Goal: find the strain along [1-100] under uniaxial stress at which the density of AlGa2InO6 (R3) reaches 6.09 g/cm³, within 0.01 g/cm³. Calculations with MACE-MPA-0 in MACE answer this. We can run at -4.5, -3, -1.5 and 0 %, nothing in between.

Starting at 0 %: 6.02 g/cm³.

Current result too low, and stretching a crystal usually lowers its density, so the search moves to -3 %. Result: 6.09 g/cm³. This is within the tolerance, so the search ends.